I wanted the strain along [001] under uniaxial stress at which AlTlF4 (P4/mmm) has a minimum direct gap of 4.847 eV, to within 0.004 eV. To find it, I ran r2SCAN in VASP. All structures come from an earlier relaxation with PBEsol. Runs are possible at -1.5, 0, +1.5 and +3 % and at no other settings.

First run: -1.5 %, result 4.867 eV. The next run uses +1.5 % and gives 4.817 eV. I chose it because the first run, made at the extreme setting, gave a result that was too high, so only settings on one side were left. Drawing a straight line through the last two results puts the target near -0.3 %. So next is 0 %, giving 4.845 eV. The target of 4.847 eV is met within the tolerance, and the search stops.